### A target surface energy among films with (11-20) faces

We look among 15 films with (11-20) faces for one whose surface energy is 3.537 J/m², to within 0.100 J/m². Each candidate is calculated separately with LDA in the unnamed code.

From earlier calculations, the mean nearest-neighbour distance of each candidate is already known:

| candidate | crystal structure | film | mean nearest-neighbour distance (Å) |
|---|---|---|---|
| Si3Ge3Sn2C2(11-20) | R3m | 7.4 Å | 2.1234 |
| TiWC2(11-20) | R-3m | 6.0 Å | 2.0401 |
| WMo2C3(11-20) | P-6m2 | 4.3 Å | 2.0553 |
| NaYAsBr(11-20) | R3m | 12.4 Å | 2.7629 |
| Y2ScInN4(11-20) | R-3m | 5.0 Å | 2.1545 |
| NbN(11-20) | WC type | 5.8 Å | 2.0912 |
| Mg2ZnCdO4(11-20) | P3m1 | 6.6 Å | 1.9181 |
| Be2Cd2HgTe5(11-20) | R3m | 8.6 Å | 2.5561 |
| TaNbC2(11-20) | P-6m2 | 4.5 Å | 2.0844 |
| Li3Sb(11-20) | P6_3/mmc | 9.1 Å | 2.6172 |
| In3AsP2(11-20) | P3m1 | 6.2 Å | 2.5246 |
| AlGaBiAs(11-20) | R3m | 6.3 Å | 2.5101 |
| GaSb(11-20) | wurtzite | 10.7 Å | 2.5994 |
| MgCdS2(11-20) | P3m1 | 6.0 Å | 2.3938 |
| GaAlP2(11-20) | P3m1 | 5.7 Å | 2.3103 |

The choice is guided by earlier results for films with (11-20) faces, in which a larger mean nearest-neighbour distance mostly meant a lower surface energy. The first run, for GaSb(11-20), gives 0.577 J/m². The value falls short. A smaller mean nearest-neighbour distance should help, so TiWC2(11-20), at 2.0401 Å. It gives 3.583 J/m². That matches the target of 3.537 J/m², so this crystal is the one, found after two runs.